## A screen of crystals of space group I4mm for a chosen band gap

We want to find which of 12 crystals of space group I4mm has a band gap of 4.24 eV, within 0.20 eV. We calculate the band gap for one candidate at a time with r2SCAN in GPAW 26.7.0. The calculations use crystal structures that we relax beforehand with PBE. For every candidate, the mean atomic mass is already known. The table shows these values.

| candidate | mean atomic mass (u) |
|---|---|
| CoNiRu | 73 |
| CaTi2PbO6 | 44 |
| SrYGaO4 | 44 |
| ZrWO5 | 51 |
| Ti2GePbO6 | 47 |
| BaTi2PbO6 | 54 |
| Zr2HfCN2 | 67 |
| CaYGaO4 | 38 |
| MgTi2PbO6 | 42 |
| SrTi2PbO6 | 49 |
| BaSrTi2O6 | 42 |
| TiWO5 | 45 |

For crystals of space group I4mm, earlier results link a higher mean atomic mass to a smaller band gap in most cases, and this guides the choice.

For the first candidate, BaSrTi2O6, we obtain 2.23 eV. With the result below the target, we turn to a lower mean atomic mass. The candidate CaYGaO4 has a mean atomic mass of 38 u and gives 4.32 eV. The result falls within the tolerance, so this is the crystal the search is after.